The aim is to find the biaxial strain in the (0001) plane at which the volume per atom of V2CoRuSi2 (R-3m) reaches 14.19 Å³, within 0.01 Å³. This is determined by calculations with PBEsol in VASP. Calculations can be carried out only at the following settings: -1.5, -1, -0.5 and 0 %.

The initial run is made at 0 % and gives 14.24 Å³.

At this stage the result was too high. It is known that stretching a crystal usually gives it more volume. Accordingly, the search moved to -0.5 %, where the calculated value was 14.19 Å³. As this is within the tolerance of the target value, no further runs were made. The search required two runs.